# A search among crystals of space group Pmm2 for a prescribed mean nearest-neighbour distance

The target is a mean nearest-neighbour distance of 1.88 Å, within 0.03 Å, among 8 crystals of space group Pmm2. The mean nearest-neighbour distance is obtained for one candidate at a time from PET-OMat-S calculations in UPET.

The mean atomic mass of each candidate is already known and is listed below.

\begin{tabular}{lr}
\hline
candidate & mean atomic mass (u) \\
\hline
Ta3Nb3Sb2 & 133.1 \\
MnFeCoNi & 57.1 \\
Ga3InSbN3 & 61.0 \\
ZnSiSbP & 61.5 \\
HfW2GeO10 & 55.6 \\
Hf2MoGeO8 & 54.5 \\
Fe8Co4Ni3Pd & 60.3 \\
Au3Sb & 178.2 \\
\hline
\end{tabular}

Within crystals of space group Pmm2, earlier results show a larger mean nearest-neighbour distance mostly accompanying a higher mean atomic mass, which guides the selection.

For Ta3Nb3Sb2, the first candidate, the calculated mean nearest-neighbour distance is 2.73 Å. As the value exceeds the target, the next candidate is chosen with a lower mean atomic mass. This is HfW2GeO10 (55.6 u), which yields 1.88 Å. The search is complete, since this crystal meets the target, 1.88 Å.